At which share of Sb replaced by Bi does MgAgSb (half-Heusler) reach a density of 7.43 g/cm³, within 0.08 g/cm³? We answer this with PBEsol calculations in VASP. We can run at 0, 25, 50, 75 and 100 % only.

First, at 100 %: 7.77 g/cm³. Starting from an extreme setting left just one direction open once the first value proved too high. Next in line is 50 %, which yields 7.04 g/cm³. Linearly, the last two runs point to about 77 %. Running at 75 %, the nearest available, yields 7.41 g/cm³. This lies within the tolerance of the target, so the search ends after three runs.